The task is to find which of 12 crystals of space group P3m1 has an elastic constant C12 of 53.21 GPa, within 3.00 GPa. For this, the elastic constant C12 of one candidate after another is calculated with LDA, using the unnamed code.

From earlier calculations, the mean nearest-neighbour distance is already available for every candidate. These values are shown below.

| candidate | mean nearest-neighbour distance (Å) |
|---|---|
| GaInN2 | 1.9911 |
| Al3AsP2 | 2.3651 |
| Zn5CdSe6 | 2.4255 |
| Mg2ZnCdO4 | 1.9669 |
| LiFeSeS | 2.1836 |
| Zn5CdS5O | 2.2234 |
| MgZnO2 | 1.9464 |
| Zn5CdTe6 | 2.6113 |
| ZrPI | 2.6671 |
| ScInN2 | 2.0892 |
| Mg6TeSe3S2 | 2.5008 |
| Zn5CdS6 | 2.3073 |

Among crystals of space group P3m1, a larger mean nearest-neighbour distance has mostly been found together with a lower elastic constant C12 in earlier results. The search is guided by this rule. The calculation is first made for Mg2ZnCdO4, giving 103.81 GPa. A larger mean nearest-neighbour distance should bring the value down, so Zn5CdS6 is chosen, with 2.3073 Å. Its result is 61.70 GPa. From the last two results, a straight line suggests a mean nearest-neighbour distance of about 2.3759 Å. The candidate closest to this is Al3AsP2, with 2.3651 Å, and a value of 55.19 GPa is found. Since the result is close enough to the target, 53.21 GPa, this crystal is taken as the answer.